To find which of 16 films with (10-10) faces reaches a minimum direct gap of 6.1 eV, to within 0.2 eV, the candidates go through PBEsol calculations in GPAW one at a time. Each candidate's mean nearest-neighbour distance has been calculated before. The values are as follows.

| candidate | crystal structure | film | mean nearest-neighbour distance (Å) |
|---|---|---|---|
| InAs(10-10) | wurtzite | 7.4 Å | 2.59 |
| LiBr(10-10) | wurtzite | 7.2 Å | 2.44 |
| LiYSi(10-10) | P-62m | 6.0 Å | 2.70 |
| AlP(10-10) | wurtzite | 10.0 Å | 2.33 |
| BaP2C(10-10) | R-3m | 7.5 Å | 1.99 |
| PtTe2(10-10) | CdI2 type | 3.5 Å | 2.61 |
| Li3P(10-10) | P6_3/mmc | 14.6 Å | 2.38 |
| LiGaS2(10-10) | P-3m1 | 15.3 Å | 2.46 |
| AlF3(10-10) | R-3c | 7.1 Å | 1.73 |
| HgS(10-10) | P3_221 | 11.9 Å | 2.36 |
| CuI(10-10) | wurtzite | 7.3 Å | 2.51 |
| Rb2LiRhCl6(10-10) | P-3m1 | 6.0 Å | 2.54 |
| NaS(10-10) | P-62m | 17.5 Å | 2.47 |
| Pb3SeS2(10-10) | P-3m1 | 3.7 Å | 2.63 |
| CdS(10-10) | NiAs type | 13.2 Å | 2.67 |
| K2Sn2SbAs(10-10) | – | 7 Å, Sb at the surface | 2.91 |

A pattern from earlier results for films with (10-10) faces helps here: those whose mean nearest-neighbour distance is larger mostly have a minimum direct gap that is smaller. The first candidate is AlP(10-10), with a minimum direct gap of 1.8 eV. The value is below the target, so the next choice is AlF3(10-10), with a smaller mean nearest-neighbour distance of 1.73 Å, and it gives 6.1 eV. This is the crystal the search was looking for, found after two runs.